The question is which strain along [100] under uniaxial stress brings the uniaxial stress of Ga2In6Te7S (Amm2) to 1.090 GPa, within 0.100 GPa. Runs with r2SCAN in VASP 6.6.1 are used to find it. Runs could be carried out at -2, -1, +1 and +2 % and at no other setting.

A first calculation is made at +1 %. It yields 0.562 GPa.

The last result was too low. The correction follows from the fact that more stretching needs more tensile stress. The next run was made at +2 %. This gave 1.128 GPa.

This result lies within the tolerance, so the search ends here.